Here is how I looked for the pressure that brings the lattice parameter a of Au4SnPbP4 (Amm2) to 11.1380 Å, within 0.0060 Å. All runs used PET-MAD-S 1.6 in UPET. Keep in mind that the calculations can only be done at 0, 1, 2 and 4 GPa.

The first run, at 1 GPa, gave 11.1532 Å. With the current value too high, and given that pressure usually shortens the lattice parameters, the sensible next step was 4 GPa. It produced 11.0704 Å. From a linear estimate through the last two runs, the target should be at about 1.6 GPa. At 2 GPa, the nearest available setting, the result was 11.1238 Å. Neither of the adjacent settings 1 GPa and 2 GPa gets within the tolerance, although 11.1380 Å lies between what they give. The best of them is 2 GPa, with 11.1238 Å. By linear interpolation the target would be reached at about 1.5 GPa, which is not one of the available settings.